At what isotropic strain does the volume per atom of CuI (zinc blende) come to 27.78 Å³? A result within 0.20 Å³ is accepted, and each run is made with PBE in the unnamed plane-wave code. It is assumed that runs are possible at -3, -2.5, -2, -1.5, -1, -0.5, 0, +0.5, +1, +1.5, +2, +2.5 and +3 % and at no other settings.

The search is begun at 0 %, where 28.09 Å³ is found. The next setting is fixed by the observation that a stretched lattice has more volume per atom. As the present value is too high, the run is made at -2 %. It gives 26.43 Å³. A straight-line estimate from the last two runs gives approximately -0.37 %. The nearest possible setting, -0.5 %, is taken, and a value of 27.67 Å³ results. This value is accepted, as it lies within the tolerance of the target.

A summary of all runs is given in the following table, arranged in the order in which they were made.

| strain (%) | volume per atom (Å³) |
|---|---|
| 0 | 28.09 |
| -2 | 26.43 |
| -0.5 | 27.67 |